Locating the biaxial strain in the (0001) plane at which SiPbP2 (P3m1) attains a given density

A series of optB88-vdW calculations in CP2K 2026.2 was undertaken to establish the biaxial strain in the (0001) plane at which the density of SiPbP2 (P3m1) lies within 0.02 g/cm³ of 4.79 g/cm³. The available settings are limited to -4.5, -3, -1.5 and 0 %, and calculations at intermediate values are not possible.

The initial run was made at 0 % and produced 4.54 g/cm³. Because stretching a crystal usually lowers its density, a value that is too low indicates which side of the range to pursue. The run at -1.5 % was chosen on that basis and yields 4.66 g/cm³. On a straight-line estimate through the last two results, the target lies at about -3.1 %. The next run was therefore made at -3 %, the nearest possible setting, and gave 4.79 g/cm³. The result is within the tolerance, so no further runs are required.